## Screening crystals that contain magnesium for a wanted minimum direct gap

Using SIESTA 5.4.2 with PBEsol+D3, candidates among 12 crystals that contain magnesium are calculated one by one until one has a minimum direct gap of 1.229 eV, within 0.100 eV. Listed here: volume per atom for every candidate, taken from earlier calculations.

| candidate | volume per atom (Å³) |
|---|---|
| MgCd2Se3 (P3m1) | 27.019 |
| MgCdSe2 (P3m1) | 26.415 |
| MgB2I8 (P-3m1) | 37.281 |
| Mg5ZnO6 (Cmmm) | 9.352 |
| MgCd3Se2S2 (P3m1) | 25.076 |
| MgCd2Te3 (P3m1) | 33.242 |
| Mg2Zn3O5 (R3m) | 11.766 |
| MgCd2S3 (I-4m2) | 23.384 |
| MgCdS2 (R3m) | 23.472 |
| MgCdCl4 (C2/m) | 22.625 |
| KMgF3 (cubic perovskite) | 12.651 |
| MgCd2S3 (P3m1) | 23.669 |

Choice of candidate uses a trend from earlier results: among crystals that contain magnesium, those with a larger volume per atom mostly have a smaller minimum direct gap.

Beginning with KMgF3 gives 7.458 eV. The result is above target. Next comes MgCd2Te3, whose volume per atom is larger at 33.242 Å³, and it gives 1.252 eV. Match found. The search ends with this crystal.